Identifying a crystal with a specified effective hole mass among crystals of three elements

The aim was to find which of 11 crystals of three elements has an effective hole mass of 0.550 mₑ, within 0.100 mₑ. Candidates were calculated one after another using LDA in VASP. Earlier calculations provide the band gap for every candidate. These values are given in the following table.

| candidate | structure | band gap (eV) |
|---|---|---|
| SiGeO4 | P2_1 | 4.16 |
| Mg3TeS2 | P3m1 | 1.20 |
| Ga6As5P | P3m1 | 0.67 |
| HgCN2 | R-3m | 0.65 |
| Hf3Si5C8 | P-4 | 0.39 |
| YGaN2 | I4_1/amd | 1.51 |
| AlGaO3 | C2/m | 3.36 |
| ZrHf3O8 | C2/m | 3.70 |
| ScAlO3 | R-3c | 3.97 |
| Al2GaAs3 | I-4m2 | 1.25 |
| Ba3W2O9 | R-3c | 3.38 |

In earlier results for crystals of three elements, crystals whose band gap is larger mostly have a larger effective hole mass. We rely on this trend when selecting candidates.

For the first candidate, ScAlO3, the effective hole mass came out as 0.923 mₑ.

The last result exceeded the target. We therefore moved to a smaller band gap and calculated ZrHf3O8 (3.70 eV), obtaining 1.880 mₑ.

The result for ZrHf3O8 moved away from the target, against the rule of thumb. So the band gap is not all that counts. Since the value was above the target, we chose a crystal with a smaller band gap. The choice was YGaN2, at 1.51 eV, which gave 0.546 mₑ.

It is therefore the crystal that was looked for. The search required three runs.